This section identifies which of 10 crystals of space group P-6m2 has a density of 5.361 g/cm³, within 0.200 g/cm³. The density is calculated for one candidate at a time with GFN1-xTB in tblite 0.8.0. Already known for all candidates is the mean atomic mass, shown in the table below.

| candidate | mean atomic mass (u) |
|---|---|
| AlB7P8 | 22 |
| ZrWSe4 | 98 |
| WMoSe2S2 | 84 |
| B2PN | 17 |
| AlB7As8 | 44 |
| W2Se3S | 106 |
| BAs | 43 |
| NbW2MoS8 | 68 |
| TaW2MoS8 | 75 |
| AlB7N8 | 13 |

In earlier work on crystals of space group P-6m2, crystals with a higher mean atomic mass were mostly found to have a higher density. The search uses this tendency to select candidates.

AlB7N8 is taken first and gives 2.171 g/cm³. This is too low, so a crystal with a higher mean atomic mass is taken next: AlB7As8, whose mean atomic mass is 44 u. It gives 4.205 g/cm³. A straight line through the last two results places the target at a mean atomic mass of about 62 u. Of the remaining candidates, NbW2MoS8 comes closest (68 u) and gives 6.611 g/cm³. The search ended without a match. The results so far and the rule that guided the search place the wanted crystal at a mean atomic mass between 44 u and 68 u, but none of the untried candidates lies in that range. The closest result was that of AlB7As8, at 4.205 g/cm³.